Finding the strain along [110] under uniaxial stress that gives Al4CuRh (I422) its wanted uniaxial stress

Calculations with PBE in VASP tell us at which strain along [110] under uniaxial stress the uniaxial stress of Al4CuRh (I422) equals 1.379 GPa within 0.300 GPa. Only the settings -2, -1, +1 and +2 % are available for a run, and the search stays within them.

The search begins at +2 %, which gives 2.571 GPa. At this point the value is too high. The next run uses +1 %, because more stretching needs more tensile stress, and it gives 1.298 GPa. This meets the target of 1.379 GPa within the tolerance, after two runs in total. The runs suggest, by interpolation, that exactly 1.379 GPa lies at about +1.06 %.